## Which pressure brings the mean nearest-neighbour distance of NbS (NiAs type) to a set value?

Which pressure gives NbS (NiAs type) a mean nearest-neighbour distance of 2.4729 Å, to within 0.0010 Å? Runs with PBEsol in ABINIT settle the question. Only the settings 0, 2.5, 5 and 7.5 GPa are available for runs.

Run one uses 0 GPa and returns 2.5007 Å.

So far the result is too high. We know that pressure usually brings the atoms closer together. This tells us which side to search, and the next run uses 5 GPa, which gives 2.4819 Å.

A linear estimate from the last two runs points to about 7.4 GPa. You take the closest setting, 7.5 GPa, and get 2.4732 Å.

This lies within the tolerance, so the search stops.